### Setting the volume per atom of BaCSNCl (P2_1/m) by way of the strain along [010] under uniaxial stress

The target for BaCSNCl (P2_1/m) is a volume per atom of 24.338 Å³, within 0.009 Å³. The setting to find is the strain along [010] under uniaxial stress, and PBE calculations in VASP are used for it. Only a fixed set of settings can be run here: -1.5, 0, +1.5 and +3 %.

The search begins at +3 %, with a result of 24.401 Å³. We are too high at the moment. Since stretching a crystal usually gives it more volume, 0 % is the sensible next step. It comes out at 24.273 Å³.

The linear estimate from the last two runs is about +1.5 %. The closest available setting is +1.5 %, and it gives 24.332 Å³. Close enough to the target of 24.338 Å³. The search ends after three runs.